Calculations in UPET 0.3.1 with PET-MAD-S 1.6+D3(BJ) are used here. They should find the pressure at which CdSnO2 (P2_1/m) reaches a volume per atom of 16.78 Å³, within 0.20 Å³. Only a limited set of settings is available. It consists of 0, 3, 6, 9 and 12 GPa.

The first run, at 9 GPa, gives 14.76 Å³. Here the result is too low. It is known that pressure lowers the volume per atom. Following this, we try 3 GPa. It yields 15.83 Å³. Next comes a linear estimate. The last two runs point to about -2.3 GPa. At 0 GPa, the closest setting, the result is 16.71 Å³. This is within the tolerance. The search ends.

The next table collects the runs described above. Their order is the order in which they were made.

```
pressure (GPa)  volume per atom (Å³)
9                              14.76
3                              15.83
0                              16.71
```